Among 15 crystals of the Cu3Au type, the aim is one with a bulk modulus of 47.93 GPa, give or take 8.00 GPa. The bulk modulus is calculated with PBE in VASP 6.6.1 for one candidate after another. Previous calculations supply the volume per atom for all of the candidates, collected here.

| candidate | volume per atom (Å³) |
|---|---|
| Ni3Au | 12.654 |
| NiRh3 | 13.440 |
| TaCo3 | 11.998 |
| GaFe3 | 12.217 |
| Mg3Sn | 22.600 |
| TiZn3 | 15.100 |
| CoCu3 | 11.759 |
| CoAu3 | 16.640 |
| Ir3Si | 14.053 |
| Al3Ni | 14.209 |
| TiAl3 | 15.751 |
| CoAg3 | 16.487 |
| Ni3Sb | 13.033 |
| Mg3Al | 20.996 |
| MnNi3 | 11.349 |

A useful pattern holds for crystals of the Cu3Au type in earlier results: a larger volume per atom mostly comes with a lower bulk modulus.

The search starts with TiAl3, which gives 106.91 GPa. Too high, then. Next is CoAg3, whose volume per atom of 16.487 Å³ is larger, and it yields 97.53 GPa. By a linear estimate from the last two results, the target lies near a volume per atom of 20.379 Å³. The closest remaining candidate is Mg3Al, at 20.996 Å³, which yields 44.67 GPa. This crystal fits, and the search ends here.